Search for the share of W replaced by Nb that gives Ta3W5 (Pmmm) a target lattice parameter a

The question is at which share of W replaced by Nb the lattice parameter a of Ta3W5 (Pmmm) reaches 3.257 Å, within 0.004 Å. Calculations with LDA in VASP 6.6.1 answer it. The set of accessible settings is limited to 0, 20, 60, 80 and 100 %.

The first run is made at 60 %. It gives 3.221 Å. This value is too low. One run does not show which way to go. A second run is therefore made at 0 %. It gives 3.176 Å. The last step went the wrong way. The next run is at 80 %, on the other side. It gives 3.237 Å. The last step went the right way but not far enough. The next run is at 100 %, further on. It gives 3.258 Å. The target of 3.257 Å is met within the tolerance. The search stops here. An exact 3.257 Å would follow at roughly 99.0 %, by interpolation between runs.